A band gap of 1.56 eV, with a tolerance of 0.20 eV, is to be found among 10 crystals that contain scandium. Each candidate is calculated separately with r2SCAN in the unnamed plane-wave code. Prior to these calculations, the geometries were relaxed using another method, PBEsol. Already known for each candidate is the mean atomic mass, as listed here:

\begin{tabular}{lrr}
\hline
candidate & structure & mean atomic mass (u) \\
\hline
Sc2GaInN4 & P2\_1/m & 41 \\
Sc3B5As8 & Pm & 49 \\
La2ScFeO6 & P4/mmm & 47 \\
SrSc2HfO6 & Pmc2\_1 & 45 \\
ScTaC2 & P4/mmm & 62 \\
Sc3AlInN5 & Cm & 35 \\
ScZnAlO4 & R3m & 29 \\
Sc2InN3 & P-3m1 & 41 \\
MgScGaSnN4 & Pm & 39 \\
ScNbO4 & P-4m2 & 34 \\
\hline
\end{tabular}

For crystals that contain scandium, earlier results show that a higher mean atomic mass mostly goes with a smaller band gap. This was used to guide the choice.

1. The first candidate is ScNbO4, for which a band gap of 2.29 eV is obtained.
2. To bring the result down, MgScGaSnN4 was tried, having a higher mean atomic mass of 39 u. It gives 1.68 eV.

This is therefore the crystal that was being looked for, with the target of 1.56 eV met within tolerance.